**Identification of a crystal with a target maximum zone-centre phonon frequency without LO shift among crystals that contain lithium**

Calculations with optB88-vdW in VASP are used to search 9 crystals that contain lithium for one with a maximum zone-centre phonon frequency without LO shift of 328.31 cm⁻¹, within 6.00 cm⁻¹. Only one candidate is calculated at a time. The volume per atom of each candidate is known from earlier calculations and is listed in the table below.

| candidate | volume per atom (Å³) |
|---|---|
| Li3Bi (Fm-3m) | 18.72 |
| Li3Sb (Fm-3m) | 17.51 |
| Li3As (Fm-3m) | 14.34 |
| LiRh2As (Heusler) | 13.14 |
| Li2O (antifluorite) | 8.22 |
| LiCl (wurtzite) | 20.45 |
| Li2TiAl (Heusler) | 14.75 |
| LiI (wurtzite) | 32.53 |
| LiSnBi (half-Heusler) | 32.28 |

For crystals that contain lithium, earlier results indicate that the maximum zone-centre phonon frequency without LO shift is mostly lower where the volume per atom is larger. This trend is used in choosing the next candidate.

The search is begun with Li3Bi, for which 311.84 cm⁻¹ is obtained.

Since the result falls short of the target, the next candidate should have a smaller volume per atom. Li2TiAl is chosen (14.75 Å³), and 456.58 cm⁻¹ is obtained.

A straight line through the last two results puts the target at a volume per atom of about 18.27 Å³. Of the remaining candidates, Li3Sb comes nearest (17.51 Å³), and it gives 330.56 cm⁻¹.

The crystal sought has thus been found, after three runs.